# Screening crystals of two elements for a given bulk modulus

The aim is to find, among 9 crystals of two elements, one with a bulk modulus of 42.29 GPa, within 10.00 GPa. Candidates are calculated one after the other with PBEsol in VASP.

Each candidate has a mean nearest-neighbour distance from earlier calculations. These are listed below.

```
candidate	structure	mean nearest-neighbour distance (Å)
Cu2Sb	P4/nmm	2.57
Rh3Ru	Cu3Au type	2.67
VIr3	Cu3Au type	2.68
YN	P6_3/mmc	2.30
NbNi4	I4/m	2.49
Al5Mo	R32	2.71
LiSb	P4/mmm	3.09
BiSb3	Fm-3m	3.28
In2Se3	R-3c	2.69
```

The choice of the next candidate follows a trend from earlier results for crystals of two elements: where the mean nearest-neighbour distance is larger, the bulk modulus is mostly lower.

The calculation for Al5Mo comes first and yields 125.57 GPa.

The result exceeds the target. Next comes LiSb, whose mean nearest-neighbour distance is larger at 3.09 Å. Result: 44.42 GPa.

This matches 42.29 GPa within the tolerance. The search ends here.